For GeBiSbTe4 (I-4m2), the task is to tune the pressure until the lattice parameter a is 6.108 Å to within 0.004 Å. The calculations were done with PET-OMat-S in UPET 0.3.1. The calculations can only be done at 0, 0.5, 1 and 2 GPa. Any answer has to come from that set.

I started at 0 GPa and got 6.196 Å. As the value is too high and pressure usually shortens the lattice parameters, the search shifts to 0.5 GPa. That run gave 6.173 Å.

A straight line through the last two runs hits the target at about 1.91 GPa. The nearest setting available is 2 GPa, which gives 6.109 Å. So the answer is 2 GPa, where the value comes out at 6.109 Å (6.108 Å wanted), after three runs.